## Crystals that contain magnesium: selection by band gap

This search looks for a crystal among 12 crystals that contain magnesium whose band gap comes to 5.91 eV, to within 0.10 eV. Each is calculated in turn with TASK in GPAW 26.7.0. Geometry came from a prior r2SCAN relaxation.

Candidates with their known mean atomic mass:

```
candidate	structure	mean atomic mass (u)
Mg2InCuSe4	Cm	67.9
MgHg3Se4	Pm	117.7
MgSiP2	I-42d	28.6
MgHgPb2As4	I-4	117.4
MgTe	NiAs type	76.0
MgO	P4_2/mnm	20.2
BaMg3O4	Pm-3m	34.3
MgSb2O6	P4_2/mnm	40.4
MgGeN2	R-3m	31.2
BaMgO2	P4/mmm	48.4
MgSe	rock salt	51.6
MgHg3S4	Pm	94.3
```

For crystals that contain magnesium, a higher mean atomic mass has mostly gone with a smaller band gap in earlier results. That trend steers the selection.

First candidate: MgSiP2. Band gap: 2.16 eV. This lies below the target. A crystal with a lower mean atomic mass is tried next: MgO, at 20.2 u. The result is 5.89 eV. That matches the target of 5.91 eV, so this crystal is the answer. Search closed after two runs.